The minimum direct gap of crystals of space group Cmmm: a search for a set value

Which of 15 crystals of space group Cmmm has a minimum direct gap of 0.77 eV, within 0.10 eV? We calculate the minimum direct gap for one candidate at a time, with PBEsol in Quantum ESPRESSO.

Earlier calculations give the formation energy of each candidate. The table below lists them.

| candidate | formation energy (eV/atom) |
|---|---|
| SrZnH2F2 | -1.52 |
| MgCdF4 | -2.81 |
| ZrTiO4 | -3.27 |
| GeSn3O8 | -1.69 |
| HfSiGe2O8 | -2.38 |
| ZrSiGe2O8 | -2.34 |
| CaZnF4 | -3.08 |
| Ba2SrHf3O9 | -3.45 |
| Sc4Al2GaInN8 | -1.30 |
| BaSr2Ti3O9 | -3.26 |
| MgZn3O4 | -1.72 |
| Ta2O5 | -2.89 |
| Sc3AlN4 | -1.84 |
| NbAsO4 | -1.92 |
| SrZr2PbO6 | -2.94 |

We choose the next candidate with a rule from earlier results. For crystals of space group Cmmm, the minimum direct gap is mostly smaller when the formation energy is higher. Our first choice is ZrTiO4. The calculated minimum direct gap is 2.28 eV. This is too high. So we pick a crystal with a higher formation energy: HfSiGe2O8, with -2.38 eV/atom. It gives 2.31 eV. The rule of thumb did not work for HfSiGe2O8. Its result lies further from the target. The formation energy is only part of the story. We go on. With the result too high, a candidate with a higher formation energy is selected, namely GeSn3O8 at -1.69 eV/atom. It yields 0.84 eV. This crystal meets the target of 0.77 eV. The search ends after three runs.